At which pressure would the lattice parameter c of La2O3 (P-3m1) come to 5.7866 Å, within 0.0200 Å? This was determined by PBEsol+D3(BJ) calculations in GPAW. Runs were possible only at the following settings: 0, 2.5, 5, 7.5 and 10 GPa.

Starting at 0 GPa, the calculated value was 5.9442 Å. The current value was too high, and pressure usually shortens the lattice parameters. Accordingly, 2.5 GPa was chosen as the next setting. Its run gave 5.8624 Å. From the last two runs, a linear estimate placed the target near 4.8 GPa. The nearest available setting, 5 GPa, gave 5.7837 Å. The result lay close enough to the target of 5.7866 Å, so the search stopped here.